**Biaxial strain in the (010) plane needed to reach a target in-plane stress for ZrHf2Al (Pmm2)**

At which biaxial strain in the (010) plane does the in-plane stress of ZrHf2Al (Pmm2) reach -1.35 GPa, within 0.30 GPa? Calculations with PBE in CP2K 2026.2 answer this. Runs are possible only at -1.6, -0.8, +0.8 and +1.6 %.

First run: -1.6 %, giving -2.90 GPa.

Next is +0.8 %, chosen because more stretching needs more tensile stress and the value so far is too low. It gives 1.28 GPa.

By a linear estimate, the target lies at about -0.71 %. Running at the nearest setting, -0.8 %, yields -1.39 GPa.

This falls within the tolerance, so the search for -1.35 GPa ends with three runs.